Task: find the shear strain between [100] and [010] at which the mean nearest-neighbour distance of TiSi (Pnma) reaches 2.4659 Å, within 0.0006 Å. Calculations use PBEsol in the unnamed plane-wave code. Results can be obtained only for 0, +1.12, +2.25 and +3.38 %.

We begin at 0 % and get 2.4674 Å.

Run one was made at an extreme setting and came out too high. That leaves settings on one side only. +2.25 % is next, with a result of 2.4573 Å.

Bracket: 0 % to +2.25 %. Next setting inside the bracket: +1.12 %. Result: 2.4658 Å.

That meets the target. +1.12 % gives 2.4658 Å. The search took three runs.

An exact 2.4659 Å would fall near +1.05 %, interpolated between runs.